For SiGeSn2O8 (Cmmm), we search for the pressure that brings the lattice parameter a to 6.386 Å, within 0.004 Å. Each run uses SevenNet-0 in SevenNet. Only the settings 0, 2, 4 and 8 GPa are available for a run, and the search stays within them.

The search begins at 0 GPa, which gives 6.465 Å. At this point the value is too high. The next run uses 2 GPa, because pressure usually shortens the lattice parameters, and it gives 6.444 Å. From a straight line through the last two points, the target lies at about 7.5 GPa. The nearest setting, 8 GPa, gives 6.386 Å. The result falls within the tolerance, which completes the search.